# Which of the crystals of space group Pm-3m that contain nitrogen has the wanted density of states near the Fermi level

Which of these 9 crystals of space group Pm-3m that contain nitrogen reaches a density of states near the Fermi level of 0.295 states/eV per atom within 0.007 states/eV per atom? Running them in turn with LAK in VASP 6.6.1. Structures were relaxed beforehand with a different method, r2SCAN. Each candidate's mean atomic mass is already available. Here it is.

\begin{tabular}{lr}
\hline
candidate & mean atomic mass (u) \\
\hline
Zr3NbN4 & 52.8 \\
Hf3InN4 & 88.3 \\
Hf3TiN4 & 79.9 \\
V4CN3 & 32.2 \\
Hf3NbN4 & 85.6 \\
Zr3TiN4 & 47.2 \\
Zr3WN4 & 64.2 \\
ScHf3N4 & 79.6 \\
ZrHf3N4 & 85.3 \\
\hline
\end{tabular}

Among crystals of space group Pm-3m that contain nitrogen, earlier results link a higher mean atomic mass to a lower density of states near the Fermi level in most cases. The choice follows this.

Run 1 is Zr3WN4. Its density of states near the Fermi level comes out at 0.464 states/eV per atom.

Over target, so higher mean atomic mass next. Candidate Hf3NbN4, mean atomic mass 85.6 u. Result: 0.392 states/eV per atom.

The value is too high. With a higher mean atomic mass of 88.3 u, Hf3InN4 is next and gives 0.296 states/eV per atom.

This is the one. We stop here.